### Dependence of the minimum direct gap of Ge4Sn4TeSe7 (Pm) on strain along [100] under uniaxial stress

Calculations with GPAW at the HSE06@PBE level are used to find the strain along [100] under uniaxial stress at which Ge4Sn4TeSe7 (Pm) has a minimum direct gap of 1.236 eV ± 0.007 eV. Crystal structures were relaxed with rVV10 before these calculations. The data set contains runs at 0, +1, +2 and +3 % and at no other settings.

The search starts at 0 %, which gives 1.087 eV. After the first run, at a boundary setting, the value fell short of the target. The search continues on the one remaining side with +2 %, which yields 1.184 eV. Fitting a straight line to the last two results puts the target near +3.1 %. The run at +3 %, the closest available setting, gives 1.236 eV. This value meets the target within the tolerance, and the search is finished after three runs.